### Finding the biaxial strain in its plane for a target band gap in W2Mo2SeS7 (single layer)

The question is at which biaxial strain in its plane the band gap of W2Mo2SeS7 (single layer) reaches 2.20 eV, within 0.02 eV. Calculations with HSE06 in VASP 6.6.1 answer it. The structures used here were not relaxed with the same method. Their relaxation had been done with PBE. The only settings that can be computed are 0, +0.5, +1 and +2 %.

A first calculation at +1 % yields 2.02 eV. This is too low. With one run, the right direction is unknown. The second run uses +0.5 %. Its result is 2.15 eV. The direction was right, but the step was too short. We go further, to 0 %. This gives 2.20 eV. With 2.20 eV at 0 %, the target is met. The search took three runs.